### Finding the strain along [001] under uniaxial stress that gives BaO2 (I4/mmm) the wanted band gap

The task here is to find the strain along [001] under uniaxial stress at which BaO2 (I4/mmm) has a band gap of 1.960 eV, allowing 0.006 eV either way. The calculations use PBEsol in GPAW 26.7.0. For this question, I am limited to -3, -2, -1 and 0 %.

The first run, at 0 %, gives 2.001 eV. At the extreme setting I started from, the result was too high. With just one direction left open, −2 % is next, and it gives 1.923 eV. A linear estimate based on the last two runs gives about −1.1 %. Since −1 % is the nearest setting available, I run it and find 1.962 eV. That is close enough to the target of 1.960 eV, and I stop after three runs.